For V2GeSn (Pmmm), the pressure is sought at which the volume per atom equals 14.59 Å³ within a tolerance of 0.06 Å³. The volume per atom is calculated with PBEsol using Quantum ESPRESSO. Calculations are available only at 0, 4, 8 and 12 GPa.

The first run, at 0 GPa, gives 15.72 Å³.

The value obtained so far is too high. Since pressure lowers the volume per atom, the next setting is 8 GPa, which gives 14.93 Å³.

A linear estimate from the last two runs places the target at about 11.4 GPa. The run is made at 12 GPa, the nearest available setting, and gives 14.61 Å³.

This lies within the tolerance, and no further runs are required.